BP (zinc blende): Young's modulus against pressure

Target: Young's modulus of BP (zinc blende) equal to 312.1 GPa ± 3.0 GPa, varying the pressure. Method: PET-OMAD-S, run in UPET. The set of permitted settings is restricted to 0, 5, 10 and 20 GPa.

The search begins at 10 GPa, where the value obtained is 343.6 GPa. This is too high. A single run does not show the direction of change, so a second run is made at 20 GPa, giving 368.6 GPa.

Assuming a straight line through the last two results, the target lies near −2.6 GPa. The run is made at the closest available setting, 0 GPa, and gives 313.4 GPa. With this result the target of 312.1 GPa is reached within the tolerance, and the search stops.